Which of 11 crystals of three elements has an effective electron mass of 0.308 mₑ, within 0.020 mₑ? The effective electron mass is calculated with PBE in Quantum ESPRESSO for one candidate at a time.

Earlier calculations give the following values of minimum direct gap for the candidates.

| candidate | structure | minimum direct gap (eV) |
|---|---|---|
| ZnSiAs2 | I-42d | 0.875 |
| Si3SnC4 | Amm2 | 1.345 |
| CaTiO3 | cubic perovskite | 2.352 |
| Ga6AsP5 | C2 | 1.316 |
| SnC2O6 | C222 | 2.166 |
| Si3Ge3N8 | Cc | 3.323 |
| BaSnO3 | I4/m | 1.472 |
| Mg4PdO6 | R-3c | 1.926 |
| Zn7HgS8 | P3m1 | 1.519 |
| ZnCd3S4 | P-4m2 | 1.143 |
| ZnSiN2 | R-3m | 2.722 |

Guide for the choice: in earlier results on crystals of three elements, those with a larger minimum direct gap mostly had a larger effective electron mass. Starting with CaTiO3, the calculation gives 0.564 mₑ. Above target. BaSnO3, whose minimum direct gap is smaller at 1.472 eV, gives 0.370 mₑ. A straight line through the last two results puts the target at a minimum direct gap of about 1.191 eV. Nearest among those left: ZnCd3S4 (1.143 eV), giving 0.128 mₑ. Linear estimate: target at minimum direct gap ≈ 1.388 eV. The closest remaining candidate, Si3SnC4 at 1.345 eV, gives 0.298 mₑ. This crystal is the one sought. Search complete.